Objective: a bulk modulus of 248.07 GPa ± 6.00 GPa among 14 crystals of space group P-4m2 that contain carbon. Method: PET-OMat-S in UPET 0.3.1, one candidate per run.

The mean nearest-neighbour distance of each candidate is known from earlier calculations and is listed below.

```
candidate    mean nearest-neighbour distance (Å)
GePb4C3                                   2.4011
GeSn2C                                    2.3817
TiSi3C4                                   1.9168
Si7C                                      2.2256
GeC3                                      1.7310
Ge3C                                      2.1816
Al2CO                                     1.9416
MoSiC2                                    1.9352
V3C2F                                     2.1266
Y3V3Tl2C2                                 2.3952
GePb2C                                    2.4910
Mg2Co3Ni3C2                               2.0472
TiSiC2                                    1.9526
Li2Co3Ni3C2                               2.0127
```

For crystals of space group P-4m2 that contain carbon, earlier results link a larger mean nearest-neighbour distance to a mostly lower bulk modulus. The next candidate is chosen on that basis.

First candidate: TiSiC2. Calculated bulk modulus: 172.67 GPa. This is too low, so a crystal with a smaller mean nearest-neighbour distance is next: GeC3, with 1.7310 Å. It gives 247.63 GPa. The value agrees with 248.07 GPa within tolerance, which identifies this crystal as the one being searched for.